At which strain along [1-100] under uniaxial stress does TaSi2 (P6_422) reach a uniaxial stress of −11.9 GPa, within 1.0 GPa? We determine this by PBEsol calculations with VASP. Keep in mind that calculations are possible at -3, -1.5, +1.5 and +3 % and at no other settings.

The first run, at +1.5 %, gives 5.1 GPa. Known from physics: more stretching needs more tensile stress. With the current value too high, the search moves to −3 % and obtains −12.2 GPa. Since this value is within the tolerance, we stop here, after two runs.